For Y2Sc3N5 (C2/m), the strain along [100] under uniaxial stress is varied until the volume per atom comes within 0.020 Å³ of 12.330 Å³, with each setting calculated in UPET 0.3.1 at the PET-OMAD-S level. The available settings are limited to -3, -1.5, 0, +1.5 and +3 %, and no runs are possible at other values.

The first run is made at 0 % and gives 12.436 Å³. The next setting is -3 %, since the value so far is too high and stretching a crystal usually gives it more volume. The run with -3 % returns 12.219 Å³. A linear estimate places the target at about -1.5 %. Since -1.5 % is the nearest setting available, the next run is made there, with a result of 12.325 Å³. This is within the tolerance around the target of 12.330 Å³, and the search is ended after three runs.